The aim here is to find the share of K replaced by Rb at which the volume per atom of KF (rock salt) reaches 21.1 Å³ within 0.2 Å³, using PBEsol calculations in the unnamed code. Runs are available at 0, 16.7, 66.7, 83.3 and 100 % and at no other settings, which means the setting in question can only be one of these.

At 83.3 %, the first value obtained is 21.5 Å³. Being too high, this value calls for a second run to settle the direction, made at 100 % and giving 22.1 Å³.

Drawing a straight line through the two most recent points puts the target at roughly 72 %, and the run at 66.7 %, the nearest available setting, yields 21.0 Å³. The run at 66.7 %, with 21.0 Å³, meets the target of 21.1 Å³, and the search ends after three runs.

The following table gathers these runs, ordered as they were performed.

| share replaced (%) | volume per atom (Å³) |
|---|---|
| 83.3 | 21.5 |
| 100 | 22.1 |
| 66.7 | 21.0 |